Which of the films with (11-20) faces that contain mercury reaches a given work function

Among 8 films with (11-20) faces that contain mercury, the search looks for one with a work function of 3.92 eV (within 0.04 eV). Each candidate is calculated separately with PBEsol in VASP. Previous calculations provide the mean nearest-neighbour distance of each candidate. They are summarised in the table below.

| candidate | crystal structure | film | mean nearest-neighbour distance (Å) |
|---|---|---|---|
| Al4NiHg(11-20) | R-3m | 4.1 Å | 2.4259 |
| La3Ga4Hg2(11-20) | – | 8 Å, Ga at the surface | 2.9983 |
| HgP2(11-20) | P6_3/mmc | 8.2 Å | 2.3901 |
| LaHg2(11-20) | P6/mmm | 10.0 Å | 3.0400 |
| La3Cu4Hg2(11-20) | – | 8 Å, Cu at the surface | 2.7292 |
| Ag2Au3Hg(11-20) | – | 9 Å, Hg at the surface | 2.8115 |
| La3Cd4Hg2(11-20) | – | 8 Å, Cd at the surface | 3.0311 |
| TaHgS2(11-20) | R-3m | 9.9 Å | 2.4854 |

Within films with (11-20) faces that contain mercury, previous results show an opposite trend between the two properties: as the mean nearest-neighbour distance increases, the work function mostly decreases. The next candidate is chosen with this in mind. Ag2Au3Hg(11-20) is calculated first, with a result of 4.58 eV. The last result is too high, so a crystal with a larger mean nearest-neighbour distance is next: LaHg2(11-20), whose mean nearest-neighbour distance is 3.0400 Å. It gives 3.90 eV. With this result the search is complete. It took two runs in total.